So for MgSiAs2 (I-42d), we're looking for the biaxial strain in the (001) plane where the density comes out at 3.649 g/cm³, within 0.008 g/cm³. The runs are r2SCAN, done in the unnamed plane-wave code. We can't pick any setting we like. We can run at -3, -1.5, 0, +1.5 and +3 %, and only there.

Let's begin at −3 %. We get 3.667 g/cm³. Our value is too high. Because stretching a crystal usually lowers its density, the next step is −1.5 %. It gives 3.625 g/cm³. −3 % and −1.5 % are neighbours. The target of 3.649 g/cm³ lies between their results. Neither result is within the tolerance, though. The closest is −3 %, with 3.667 g/cm³. A straight line between the two reaches 3.649 g/cm³ at about −2.4 %.